We want the share of Rb replaced by Li that brings the bulk modulus of RbI (rock salt) to 12.03 GPa, allowing 0.40 GPa either way. Calculations with PET-OMAD-S in UPET 0.3.1 settle this. Calculations are only available at the following settings: 0, 25, 75 and 100 %.

The first run, at 100 %, gives 21.73 GPa. A first run at the outermost setting gave a value that was too high. The only way to go from there is toward the other end, so we tried 25 % next and got 12.02 GPa. That falls within the tolerance, which finishes the search after two runs.